Which share of Y replaced by Mg gives YB2 (P6/mmm) the wanted heat capacity at 300 K

This exercise finds the share of Y replaced by Mg giving YB2 (P6/mmm) a heat capacity at 300 K of 17.07 J/(K·mol of atoms), within 0.09 J/(K·mol of atoms). All runs are PBEsol calculations in VASP. The choice of settings is limited to 0, 33.3, 66.7 and 100 %.

At 0 %, the first calculation yields 18.22 J/(K·mol of atoms). The first result, taken at an end of the range, was too high. This leaves only one direction open. Running with 66.7 % gives 17.06 J/(K·mol of atoms). This meets the target of 17.07 J/(K·mol of atoms) within the tolerance, and the search stops.